### MgMn4S6 (R-3): biaxial strain in the (0001) plane required for a specified density

The task is to find the biaxial strain in the (0001) plane at which the density of MgMn4S6 (R-3) reaches 4.575 g/cm³, within 0.010 g/cm³. Each run is a PBEsol calculation in Quantum ESPRESSO 7.5. The workflow accepts -3.6, -2.4, -1.2 and 0 % as settings and no others.

Starting at 0 %, the run returns 4.290 g/cm³. It is known that stretching a crystal usually lowers its density. As the value so far is too low, -1.2 % is the appropriate next setting. It yields 4.383 g/cm³. The last two runs define a straight line that meets the target at about -3.7 %. The nearest possible setting, -3.6 %, yields 4.582 g/cm³. That lies within the tolerance, which ends the search.